Matching a set effective electron mass within crystals of space group Pbam that contain oxygen

The target is an effective electron mass of 0.27 mₑ, with a tolerance of 0.03 mₑ, among 12 crystals of space group Pbam that contain oxygen. Each candidate is calculated in turn with PBE in VASP 6.6.1. For each candidate, the band gap is already known from earlier calculations:

```
candidate  band gap (eV)
Ca2GeO4              2.7
KCO2                 2.7
Ca2SnO4              2.7
TiCd2O4              1.4
Ta2O5                2.9
Ca2PbO4              1.5
Ca2HfO4              3.9
Sr2ZrO4              3.5
Nb2O5                2.5
HfCd2O4              1.4
HfPbO3               2.7
Ba2SnO4              2.0
```

Among crystals of space group Pbam that contain oxygen, a larger band gap has mostly gone with a larger effective electron mass in earlier results, and the search uses this as a guide.

The first candidate is Ca2PbO4, and its effective electron mass comes out as 0.38 mₑ. That is too high, so a crystal with a smaller band gap comes next: TiCd2O4, with 1.4 eV. It gives 0.27 mₑ. With this result, the search has found its crystal.